## Adjustment of share of Ni replaced by Pt to reach a prescribed lattice parameter c for LaNi5 (P6/mmm)

For LaNi5 (P6/mmm), the share of Ni replaced by Pt giving a lattice parameter c of 4.02 Å within 0.02 Å is located with SevenNet-l3i5 calculations in SevenNet. Only 0, 20, 60, 80 and 100 % are supported as settings for new runs.

The first run, at 100 %, gives 4.43 Å. The opening run at the outermost setting gave too high a value. The search was accordingly continued on the only side left, with 60 %, for which 4.26 Å was obtained.

From a straight line through the last two results, the target is expected at about 4 %. The run at 0 %, the nearest possible, gives 3.97 Å. Between 0 % and 60 % the target is crossed. At 20 %, which lies in between, 4.02 Å is obtained. This is within the tolerance, and the search ends.